Adjusting the minimum direct gap of GaP (zinc blende) by thickness of a film with (110) faces

The aim is to find the thickness of a film with (110) faces at which the minimum direct gap of GaP (zinc blende) reaches 2.49 eV, within 0.01 eV. This is determined by calculations with HSE06@PBE in GPAW. Prior to these calculations, all structures were relaxed with PBE. The set of admissible settings is restricted to 3.9, 7.8, 11.7 and 15.6 Å.

At 3.9 Å, the starting point, the calculation returns 2.82 eV. At the extreme setting used first, the computed value is too high. The remaining settings lie on a single side, and 7.8 Å is taken next. It gives 2.57 eV. The last step went in the right direction but not far enough, so the next run is made further on, at 11.7 Å. It gives 2.49 eV. As this lies within the tolerance, the search terminates here.

The following table records every run described above, in the order of execution.

```
thickness (Å)  minimum direct gap (eV)
3.9                               2.82
7.8                               2.57
11.7                              2.49
```